We search for the thickness of a hydrogen-capped film with (111) faces that brings the band gap of Ge (diamond) to 0.90 eV within 0.02 eV, using HSE06 in VASP 6.6.1. Before these calculations, we relax the crystal structures with PBE. Runs are available at 6.7, 10, 13.3 and 16.6 Å and at no other setting.

A first calculation at 10 Å gives 1.02 eV. The result is too high. One point does not fix the direction, so we test 6.7 Å, which yields 1.26 eV. The value moves away from the target, so the next run lies on the other side, at 13.3 Å, and yields 0.91 eV. This is within the tolerance, so the search ends.